Searching crystals of three elements for a target Young's modulus

We look for a crystal among 9 crystals of three elements whose Young's modulus is 34.8 GPa, to within 5.0 GPa. Candidates are calculated one by one with SevenNet-l3i5+D3(BJ) in SevenNet.

For each candidate, the mean nearest-neighbour distance from earlier calculations is as follows.

| candidate | structure | mean nearest-neighbour distance (Å) |
|---|---|---|
| Sc5GaN6 | P2/m | 2.21 |
| AlIn3Sb4 | Cm | 2.74 |
| Ga2InSb3 | P6_3mc | 2.68 |
| Na3AsSe3 | R3c | 2.64 |
| Hf3TiSe8 | P1 | 2.60 |
| Ga2InP3 | P6_3mc | 2.39 |
| AlIn2N3 | P3m1 | 2.03 |
| Cd3Br4F2 | I4/mmm | 2.44 |
| Al2PO5 | P-1 | 1.66 |

The choice is guided by what earlier results show for crystals of three elements: where the mean nearest-neighbour distance is larger, the Young's modulus is mostly lower.

We start with Hf3TiSe8. Its Young's modulus is 72.4 GPa.

The value is too high, which points to a larger mean nearest-neighbour distance. The next choice, Ga2InSb3 at 2.68 Å, yields 38.0 GPa.

This crystal is the one the search was for. It took two runs to find it.